At which pressure does the volume per atom of ZnS (wurtzite) equal 17.8 Å³, within 0.1 Å³? LDA calculations in CP2K are used to answer this. Runs are available at 0, 2.5, 5 and 10 GPa and at no intermediate or further settings.

The first calculation is done at 0 GPa and gives 18.7 Å³.

The result so far is too high. Since pressure lowers the volume per atom, the next run used 5 GPa, which gave 17.8 Å³. This is within the tolerance, so the search ends after two runs.